For TiIn (P4/mmm), I look for the thickness of a film with (110) faces that brings the density of states near the Fermi level to 0.984 states/eV per atom, with a tolerance of 0.060 states/eV per atom. Each run is a PBEsol calculation in Quantum ESPRESSO. For this question, I am limited to 4.2, 6.3, 8.4 and 10.5 Å.

I start with a run at 6.3 Å and obtain 1.448 states/eV per atom. Since the result lies above the target and one run says nothing about the direction, I add a run at 8.4 Å, which gives 1.233 states/eV per atom.

Going in the same direction, I try 10.5 Å next, since the last step did not go far enough. It gives 0.989 states/eV per atom. That meets the tolerance, and the search is complete.